The aim is to find, among 10 crystals of three elements, one with a shear modulus of 46.8 GPa, within 4.0 GPa. Candidates are calculated one by one with MACE-MPA-0 in MACE. From earlier calculations, the volume per atom is known for every candidate:

```
candidate,volume per atom (Å³)
Si5SnC6 (R3),11.4
Fe3Co3Pt2 (Pmmm),12.7
Na6S5O (P3),22.7
MnFeB8 (P2/m),7.1
W3SiGe5 (Fmm2),15.1
TiAgPd2 (Pmmn),15.9
Sc6In2O (Fm-3m),20.4
SrAlSn (P6_3/mmc),28.7
Zn4CdO5 (R3m),13.2
TiAlAg (P3m1),17.1
```

Among crystals of three elements, a larger volume per atom has mostly gone with a lower shear modulus in earlier results. The choice follows this trend. The first candidate is Si5SnC6, with a shear modulus of 133.5 GPa. The result exceeds the target, so a crystal with a larger volume per atom follows. Sc6In2O, with 20.4 Å³, gives 46.8 GPa. The result lies within the tolerance, so this is the crystal being sought.